The share of Cl replaced by Br at which ZrHfCl8 (P2) reaches a target density

Using PBE+D3(BJ) in VASP 6.6.1, we look for the share of Cl replaced by Br at which the density of ZrHfCl8 (P2) comes to 3.72 g/cm³, with a tolerance of 0.07 g/cm³. We can only run the calculations at 0, 25, 50, 75 and 100 %.

We begin with a run at 75 %, which gives 4.37 g/cm³.

This is too high, and one run does not show which way to move, so we make a second run at 25 %. It gives 3.71 g/cm³. Since the value is within the tolerance, the search ends.